The aim is to find the share of Hf replaced by Nb at which Zr2Hf3N5 (C2/m) reaches a transverse speed of sound of 3.187 km/s, to within 0.010 km/s. We use SevenNet-0 calculations, run in SevenNet 0.13.0. The workflow supports runs at 0, 33.3, 66.7 and 100 % and at no other settings.

At 0 %, the first run gives 2.961 km/s. A first run at the outermost setting gave a value that was too low. The only way to go from there is toward the other end, so we tried 66.7 % next and got 3.188 km/s. That is within the tolerance, so the search stops here.